**Finding the thickness of a film with (10-10) faces for a set band gap in GaAs (wurtzite)**

Here, HSE06@PBE calculations in GPAW 26.7.0 locate the thickness of a film with (10-10) faces that gives GaAs (wurtzite) a band gap of 1.223 eV to within 0.050 eV. The crystal structures come from an earlier relaxation with a different method, PBE. Runs are possible at 3.5, 7, 10.6 and 14.1 Å only.

The first run, at 7 Å, gives 1.658 eV. This is above the target. One run does not show which way to move, so a second run follows at 3.5 Å. It gives 2.271 eV. The step went the wrong way, so the run at 10.6 Å, on the other side, follows and gives 1.419 eV. The direction is right, the step too small. The next run, at 14.1 Å, gives 1.243 eV. The run at 14.1 Å meets the target of 1.223 eV with 1.243 eV, after four runs in all.

The table below lists every run described above, in the order of execution.

| thickness (Å) | band gap (eV) |
|---|---|
| 7 | 1.658 |
| 3.5 | 2.271 |
| 10.6 | 1.419 |
| 14.1 | 1.243 |